At which biaxial strain in its plane does the minimum direct gap of Ga2In2Se3S (single layer) reach 1.3 eV, within 0.1 eV? Calculations with r2SCAN in GPAW answer this. The choice of setting is restricted to 0, +1.2, +2.4 and +4.8 %.

The first run, at 0 %, gives 2.2 eV.
Since the first run, at an extreme setting, came out too high, only the settings on one side remain. Setting +2.4 % follows and gives 1.7 eV.
A straight line through the last two runs reaches the target at about +4.3 %. The nearest available setting, +4.8 %, gives 1.3 eV.
The target 1.3 eV is met within the tolerance, which ends the search after three runs.